We screen 15 films with (010) faces for an ionisation energy of 3.650 eV, with a tolerance of 0.100 eV. Each calculation uses PBE in VASP and treats a single candidate. Earlier calculations give the band gap of each candidate, as listed below.

| candidate | crystal structure | film | band gap (eV) |
|---|---|---|---|
| Zn2SnO4(010) | Pbam | 9.7 Å | 1.3 |
| Zn6Se5S(010) | Cm | 6.0 Å | 2.0 |
| BaSeS(010) | Cc | 9.9 Å | 1.2 |
| Sc3AlN4(010) | C2/m | 4.7 Å | 0.5 |
| Al2Ga2AsP3(010) | Cm | 7.8 Å | 1.7 |
| Cd4Te3Se(010) | Cm | 6.9 Å | 1.7 |
| TaVO5(010) | P2_1/m | 3.7 Å | 1.9 |
| ZnBe3TeSe2S(010) | Cm | 3.8 Å | 1.8 |
| Ga2Te3(010) | Cc | 6.4 Å | 0.6 |
| Nb2O5(010) | Pmmn | 6.5 Å | 2.0 |
| Sc2TiSiO7(010) | Cm | 13.2 Å | 3.7 |
| Al2O3(010) | Pnnm | 14.6 Å | 3.2 |
| Mg3Zn2O5(010) | Immm | 8.6 Å | 2.4 |
| MgSiN2(010) | Pna2_1 | 13.0 Å | 3.0 |
| GaAlN2(010) | Pmc2_1 | 11.0 Å | 2.1 |

The choice of candidates follows a trend in earlier results for films with (010) faces. There, a larger band gap mostly comes with a higher ionisation energy.

Zn2SnO4(010) is calculated first. The result is 6.183 eV.

The result is too high. We therefore pick a crystal with a smaller band gap: Sc3AlN4(010), at 0.5 eV. It gives 3.624 eV.

It matches 3.650 eV within the tolerance. The search ends after two runs.